## Selecting among crystals that contain thallium by mean nearest-neighbour distance

Which of 14 crystals that contain thallium has a mean nearest-neighbour distance of 3.33 Å, within 0.06 Å? We answer this by calculating the mean nearest-neighbour distance of one candidate after another with PBEsol in VASP.

The mean atomic mass of each candidate is already known and is listed below.

| candidate | structure | mean atomic mass (u) |
|---|---|---|
| Tl2BiSb | P4/mmm | 184.9 |
| Cs2Tl2BrCl5 | I4mm | 93.2 |
| Rb2LuTlCl6 | P4/mmm | 76.3 |
| AlGa3TlN5 | R3m | 51.1 |
| TlI | rock salt | 165.6 |
| TlAgGeF6 | F-43m | 55.4 |
| GaTlSeS | Fmmm | 96.3 |
| Ce3Tl | Cu3Au type | 156.2 |
| Ga2InTl3C3 | P-62m | 100.4 |
| TlNO3 | R3m | 53.3 |
| CsTiTlBr6 | P3m1 | 96.1 |
| Rb2ScTlCl6 | P4/mmm | 63.3 |
| GaIn2TlSb4 | Pm | 123.8 |
| RbTlH2 | P4/mmm | 73.0 |

Among crystals that contain thallium, a higher mean atomic mass mostly goes with a larger mean nearest-neighbour distance, according to earlier results. The search uses this trend. Rb2LuTlCl6 is calculated first and gives a mean nearest-neighbour distance of 2.81 Å. The value is too low. We therefore turn to GaIn2TlSb4, whose mean atomic mass is higher at 123.8 u, and obtain 2.75 Å. The result for GaIn2TlSb4 moved away from the target, against the rule of thumb, so the mean atomic mass is not the only factor. The search continues. To raise the result, we select TlI, with a higher mean atomic mass of 165.6 u. Its value is 3.44 Å. A straight line through the last two results puts the target at a mean atomic mass of about 158.9 u. Of the remaining candidates, Ce3Tl comes nearest (156.2 u), and it gives 3.33 Å. With a result matching 3.33 Å, this crystal is the one sought, identified after four runs.